# Finding the pressure that gives PtSiSnC (P3m1) a chosen volume per atom

We want to know at which pressure the volume per atom of PtSiSnC (P3m1) comes to 16.3 Å³, allowing a deviation of 0.1 Å³. Calculations with PET-OMat-S in UPET give the answer. Keep in mind that the settings are fixed in advance. Only 0, 3, 6, 9 and 12 GPa can be used.

As a starting point, we take 6 GPa. The result is 15.9 Å³. At this point the value is too low. It is known that pressure lowers the volume per atom, so the search moves to 0 GPa. The result there is 16.8 Å³. From the last two runs, a linear estimate gives about 3.3 GPa. The run at 3 GPa, the nearest setting available, yields 16.3 Å³. This meets the tolerance, and the search finishes.